## Screening of crystals that contain cadmium for a chosen bulk modulus

Using MACE with MACE-MPA-0, the bulk modulus was computed candidate by candidate to find which of 10 crystals that contain cadmium comes to 88.08 GPa within 2.00 GPa.

Earlier calculations provide the volume per atom of each candidate, as given in the table below.

| candidate | structure | volume per atom (Å³) |
|---|---|---|
| Mg2ZnCdSe4 | Cm | 27.048 |
| CaCdC2O6 | P2_1/c | 12.674 |
| Cd2Pb3Te4Se | R-3m | 31.568 |
| Ta2Cd2O7 | Fd-3m | 13.264 |
| MgCd4Te4S | Cm | 33.954 |
| CdAgAsO4 | Cmcm | 14.233 |
| Zn4CdTeS4 | R3m | 23.137 |
| MgCdAg2 | Heusler | 18.880 |
| Mn2ZnCdS4 | Pm | 22.622 |
| CdBi2O6 | Pmn2_1 | 14.945 |

In earlier results for crystals that contain cadmium, a larger volume per atom usually came with a lower bulk modulus. Candidates were selected with this in mind.

The search opens with MgCd4Te4S, whose bulk modulus comes out at 36.64 GPa. Since the value falls short, a candidate with a smaller volume per atom comes next. That is Zn4CdTeS4 (23.137 Å³), which gives 53.97 GPa. Since the value is below the target, the next choice is CdBi2O6, whose volume per atom is smaller at 14.945 Å³. The result is 87.38 GPa. Because this result lies within the tolerance, this crystal is the one sought, identified after three runs.